## Finding the share of Al replaced by In that brings Al2O3 (R-3c) to a chosen lattice parameter a

To find where the lattice parameter a of Al2O3 (R-3c) comes to 5.5710 Å, within 0.0400 Å, we vary the share of Al replaced by In and calculate each setting with MACE-MPA-0 in MACE 0.3.16. Only the settings 0, 25, 50, 75 and 100 % are available for calculation.

The first run, at 75 %, gives 5.3739 Å. Too low. To find the direction, we add a run at 25 % and obtain 4.9954 Å.

The last step went the wrong way, so we try 100 %, on the other side. It gives 5.5598 Å. This one is within the tolerance, and the search finishes.